# Li2O (antifluorite): search over share of O replaced by S for a target mean nearest-neighbour distance

The question was at which share of O replaced by S the mean nearest-neighbour distance of Li2O (antifluorite) came to 2.25 Å, within 0.02 Å. This was answered by PBEsol calculations in the unnamed code. Runs were possible only at 0, 25, 50, 75 and 100 %.

First run at 100 %: 2.45 Å. The result of the first run, made at an end of the range of settings, was too high. That left only the settings on one side. 50 % was tried next and gave 2.17 Å. The last two results, joined by a straight line, put the target near 64 %. The next run was at 75 %, the closest available, and gave 2.24 Å. The result lay within the tolerance, so the search stopped there.